The target is a formation energy of -0.143 eV/atom, with a tolerance of 0.030 eV/atom. The candidates are 13 crystals of space group P4/nmm. The formation energy comes from AM05 calculations in VASP, one crystal at a time. Earlier calculations give the volume per atom of each candidate. They are listed below.

| candidate | volume per atom (Å³) |
|---|---|
| BaMgGe | 28.012 |
| NiIrGe | 13.016 |
| CaZn2Ge2 | 18.889 |
| Cr4AlGa | 12.097 |
| FeRu | 12.010 |
| BaMgGa | 29.776 |
| ThSbSe | 25.790 |
| CaZn2Pb2 | 25.217 |
| NiRuGe | 12.803 |
| TaMo | 16.327 |
| CaZn2Ga2 | 18.480 |
| ThBiTe | 30.160 |
| CoPdGe | 13.150 |

The choice is guided by earlier results for crystals of space group P4/nmm. In these, a larger volume per atom mostly comes with a lower formation energy.

1. The search starts with BaMgGa. The result is -0.302 eV/atom.
2. The result is below the target. The next candidate should have a smaller volume per atom. ThSbSe, at 25.790 Å³, gives -1.287 eV/atom.
3. The result for ThSbSe moved away from the target, against the rule of thumb. The volume per atom is not all that counts. To raise the result, a candidate with a smaller volume per atom was selected: FeRu, with 12.010 Å³. It gives 0.111 eV/atom.
4. Linear estimate from the last two results: volume per atom of about 14.514 Å³. Nearest remaining candidate: CoPdGe, at 13.150 Å³. Result: -0.365 eV/atom.
5. A straight line through the last two results puts the target at a volume per atom of about 12.618 Å³. Of the candidates left, NiRuGe comes nearest, with 12.803 Å³. It gives -0.141 eV/atom.

That is close enough to -0.143 eV/atom. This crystal is the one looked for.